Matching of a target density within a set of crystals of space group P2_1/m

The task is to identify which of 10 crystals of space group P2_1/m has a density of 6.04 g/cm³ within 0.20 g/cm³. Candidates are calculated one after another with PBEsol, using SIESTA.

The mean atomic mass of each candidate is already known and is listed in the following table.

```
candidate   mean atomic mass (u)
LuAlO3                      50.0
PdPtSi2                     89.4
RbGeCl3                     52.9
ZrTiSi2                     48.8
SnPbSeS                    109.2
CuAg2Sn                     99.5
TiCo2MoSi2                  53.0
TiVSi2                      38.7
YSc2N3                      36.8
ZrTiSiGe                    60.0
```

Earlier results for crystals of space group P2_1/m show that those with a higher mean atomic mass mostly have a higher density. This was used to guide the choice of candidates.

The search is started with PdPtSi2, which gives 10.03 g/cm³.

This result is too high, so a crystal with a lower mean atomic mass is taken next: TiVSi2, with a mean atomic mass of 38.7 u. It gives 4.68 g/cm³.

A straight line through the last two results places the target at a mean atomic mass of about 51.6 u. Of the remaining candidates, RbGeCl3 (52.9 u) comes closest and gives 3.10 g/cm³.

The rule of thumb is not followed by RbGeCl3, whose result moved away from the target. Factors other than the mean atomic mass therefore play a role, and the search is continued. A crystal with a higher mean atomic mass is required because the result lies below the target. ZrTiSiGe, with a mean atomic mass of 60.0 u, is calculated next and gives 6.00 g/cm³.

As this value lies within the tolerance of the target, the search among the crystals was concluded with this candidate.